This search finds the biaxial strain in the (0001) plane that brings the strain normal to the plane of TiHgB2O6 (R-3) to −0.71 %, with a tolerance of 0.20 %. All runs were done with MACE-MPA-0 in MACE 0.3.16. Keep in mind that the calculations are available at -1.5, -0.75, +0.75 and +1.5 % and at no other settings.

We start at +1.5 %. This gives −1.51 %.

The current value is too low, and a crystal that is stretched in a plane usually gets thinner across it. This points to +0.75 % as the next setting. The run gives −0.78 %. That result is close enough to the target, and the search ends.